# Screening crystals that contain germanium by band gap

We want a crystal with a band gap of 1.9 eV, within 0.2 eV, from a list of 14 crystals that contain germanium. Method: r2SCAN+D3(BJ), program: VASP 6.6.1, one candidate per run. All geometries had been relaxed with PBEsol before this step. We already have the mean atomic mass for all candidates, listed here:

| candidate | structure | mean atomic mass (u) |
|---|---|---|
| Mg2Ag4SiGeTe8 | C2 | 100.10 |
| Si3GeO8 | P3 | 23.74 |
| Si2GeSnSe8 | Imm2 | 73.27 |
| SiGeSn2 | R3m | 84.53 |
| Si2GeO6 | C2 | 24.98 |
| Ge2SnN4 | Imma | 45.71 |
| SiGeO4 | C2/m | 27.45 |
| GeSeS | I2_12_12_1 | 61.22 |
| In2SiGeO7 | Cm | 40.21 |
| GeO2 | P3_221 | 34.88 |
| SiGeO4 | Pmn2_1 | 27.45 |
| ZnGeAs2 | I-42d | 71.96 |
| Si2GeSnO8 | Immm | 31.29 |
| Li4Mg2SiGeO8 | Pm | 19.07 |

The choice is guided by earlier results for crystals that contain germanium, where a higher mean atomic mass mostly came with a smaller band gap.

The first run is Si2GeO6, giving 5.5 eV.

Since the value exceeds the target, the next candidate is Si2GeSnSe8, whose mean atomic mass is higher at 73.27 u. Its result is 0.0 eV.

A straight line through the last two results puts the target at a mean atomic mass of about 56.59 u. Of those left, GeSeS (61.22 u) is closest, and it gives 2.0 eV.

So this crystal is the one the search was after. Done after three runs.